This section looks for a crystal among 10 films with (001) faces that contain chlorine whose surface energy is 0.17 J/m², give or take 0.01 J/m². Candidates are calculated one by one with PBEsol in Quantum ESPRESSO.

The table below summarizes what earlier calculations give for the mean nearest-neighbour distance of each candidate.

```
candidate       crystal structure    film  mean nearest-neighbour distance (Å)
LiCl(001)               rock salt  10.3 Å                               2.4636
BiSeCl(001)                  Pnma  11.2 Å                               2.7979
CaCl2(001)                   Pnnm   4.1 Å                               2.5986
Hg2P3Cl(001)                 C2/c  11.2 Å                               2.3990
CsCl(001)               rock salt   3.4 Å                               3.4447
AgCl(001)               rock salt  13.6 Å                               2.7000
NaCl(001)               rock salt   8.4 Å                               2.7785
KCl(001)                rock salt  12.5 Å                               3.1017
Na5Br2Cl3(001)               C2/m  12.8 Å                               2.7637
BaCl2(001)                   Pnma  14.0 Å                               3.0406
```

Looking at earlier results for films with (001) faces that contain chlorine, a larger mean nearest-neighbour distance usually comes with a lower surface energy. The search makes use of this.

The search opens with AgCl(001), and its surface energy is 0.20 J/m². Since the result is above the target, the next candidate should have a larger mean nearest-neighbour distance. We pick Na5Br2Cl3(001) (2.7637 Å), which gives 0.22 J/m². Here the trend fails: Na5Br2Cl3(001) lands further from the target, so factors other than the mean nearest-neighbour distance must play a part. The search goes on. With the result above the target, we try BiSeCl(001), whose mean nearest-neighbour distance of 2.7979 Å is larger. Its result is 0.10 J/m². The value falls short, so we move to NaCl(001), with a smaller mean nearest-neighbour distance of 2.7785 Å, and obtain 0.17 J/m². It therefore matches the target of 0.17 J/m², and the search is complete.